Target density among crystals of space group I-42m that contain oxygen

Here I try to find, out of 10 crystals of space group I-42m that contain oxygen, one whose density is 3.1 g/cm³ within 0.2 g/cm³. Each candidate is calculated separately with vdW-DF-cx in SIESTA 5.4.2.

The table gives the known mean atomic mass of each candidate.

\begin{tabular}{lr}
\hline
candidate & mean atomic mass (u) \\
\hline
TiSn3O8 & 44 \\
SrCaSn2O6 & 46 \\
ZrHf3O8 & 63 \\
Hf3TiO8 & 59 \\
SrCaPb2O6 & 64 \\
Cs3TaO8 & 59 \\
LaAl2BiO6 & 50 \\
K3NbO8 & 28 \\
K3TaO8 & 36 \\
Rb3TaO8 & 47 \\
\hline
\end{tabular}

Among crystals of space group I-42m that contain oxygen, those with a higher mean atomic mass have mostly shown a higher density in earlier results. I relied on this when selecting candidates. My first calculation is for Cs3TaO8 and gives 5.2 g/cm³. That is too high, so I take a crystal with a lower mean atomic mass next: Rb3TaO8, with 47 u. It gives 4.7 g/cm³. To bring the value down, I pick K3TaO8, with a lower mean atomic mass (36 u), and get 3.9 g/cm³. Since the value is above the target, I choose K3NbO8, whose mean atomic mass is lower at 28 u. Its result is 3.1 g/cm³. This is the crystal I was looking for.